# Determining the biaxial strain in the (001) plane that yields a target maximum zone-centre phonon frequency without LO shift in Sc3AlN4 (I4/mmm)

The question considered here is which biaxial strain in the (001) plane brings the maximum zone-centre phonon frequency without LO shift of Sc3AlN4 (I4/mmm) to 603.8 cm⁻¹, to within 1.0 cm⁻¹. It is answered by calculations in VASP 6.6.1 with r2SCAN. Runs were possible at -0.5, 0, +0.5 and +1 % only, and the discussion below is confined to these settings.

The first calculation, at +0.5 %, gives 621.0 cm⁻¹.

This value is above the target, and a single run does not reveal in which direction the setting should change. A second calculation is therefore made at -0.5 %, giving 604.0 cm⁻¹. This meets the target: at -0.5 %, the value is 604.0 cm⁻¹, after two runs in total.